Search among films with (11-20) faces for a given ionisation energy

The aim is to find which of 11 films with (11-20) faces has an ionisation energy of 4.514 eV, within 0.080 eV. The ionisation energy is calculated for one candidate at a time with PBEsol in the unnamed code.

For each candidate, the mean nearest-neighbour distance from earlier calculations is given below.

```
candidate,crystal structure,film,mean nearest-neighbour distance (Å)
Al2GaP3(11-20),P3m1,9.7 Å,2.3401
GaInSb2(11-20),R3m,4.5 Å,2.6567
KBiS2(11-20),R-3m,12.3 Å,2.7436
CuAgI2(11-20),P3m1,6.5 Å,2.5821
Mg3P2(11-20),P-3m1,8.3 Å,2.5438
Pb3TeSeS(11-20),P3m1,6.5 Å,2.7666
GdGaO3(11-20),–,"7 Å, Ga at the surface",1.9186
CaRu2O6(11-20),P-31m,10.4 Å,1.9116
BaNiF6(11-20),R-3m,3.7 Å,1.9011
Al2In3As5(11-20),R3m,4.2 Å,2.4954
Al3GaP2N2(11-20),P3m1,7.0 Å,2.0209
```

The candidates are films with (11-20) faces. For such films with (11-20) faces, earlier results link a larger mean nearest-neighbour distance with a lower ionisation energy in most cases. The choice relies on this link.

1. The first candidate is CaRu2O6(11-20), with an ionisation energy of 5.266 eV.
2. To bring the value down, Al2GaP3(11-20) is calculated next, with a larger mean nearest-neighbour distance of 2.3401 Å. It yields 5.596 eV.
3. Contrary to the expected trend, Al2GaP3(11-20) moved the value away from the target. The mean nearest-neighbour distance is therefore not the only factor, and the search goes on. To bring the value down, KBiS2(11-20) is calculated next, with a larger mean nearest-neighbour distance of 2.7436 Å. It yields 4.489 eV.

The calculation for KBiS2(11-20) gives 4.489 eV, which meets the target of 4.514 eV after three runs.